We want the share of Ga replaced by In at which GaCuO2 (R-3m) has a linear thermal expansion coefficient at 300 K of 5.7 ×10⁻⁶/K, to within 0.2 ×10⁻⁶/K. To find it we run PBEsol in VASP at several settings. Only 0, 33.3, 66.7 and 100 % are available as settings for a run.

We start at 100 % and get 3.4 ×10⁻⁶/K. With the first run at an end of the range and its value too low, there is just one side left to search. Next in line is 33.3 %, giving 5.8 ×10⁻⁶/K. That meets the target: at 33.3 % the result is 5.8 ×10⁻⁶/K, after two runs in total.